### Finding a crystal with a given maximum zone-centre phonon frequency without LO shift among crystals of space group R3m that contain nitrogen

The aim was to find, among 10 crystals of space group R3m that contain nitrogen, one whose maximum zone-centre phonon frequency without LO shift is 579 cm⁻¹ to within 10 cm⁻¹, calculating candidates one after another with PET-OMAD-S in UPET. The table gives the known mean atomic mass of every candidate.

| candidate | mean atomic mass (u) |
|---|---|
| Sc3GaIn3N7 | 46.2 |
| ZrSi4GeN8 | 27.7 |
| CdGeN2 | 53.3 |
| YSc2InN4 | 43.7 |
| Zr3CN | 59.9 |
| YSc2GaN4 | 38.1 |
| Zr2Hf2Ti3N7 | 55.8 |
| Ga4InAs2N3 | 58.6 |
| Zr2Hf2N3 | 83.1 |
| YSc2AlN4 | 32.7 |

The choice is guided by earlier results for crystals of space group R3m that contain nitrogen, in which a higher mean atomic mass mostly came with a lower maximum zone-centre phonon frequency without LO shift.

The first candidate is YSc2InN4, whose maximum zone-centre phonon frequency without LO shift comes out as 623 cm⁻¹. This is too high, so we turned to a crystal with a higher mean atomic mass: CdGeN2, whose mean atomic mass is 53.3 u, gives 833 cm⁻¹. The outcome for CdGeN2 runs against the rule of thumb, showing that the mean atomic mass does not account for everything. The search continued. Since the result is too high, we chose Zr2Hf2N3, whose mean atomic mass is higher at 83.1 u, and obtained 589 cm⁻¹. With this the target of 579 cm⁻¹ is met within the tolerance, and this crystal is the answer.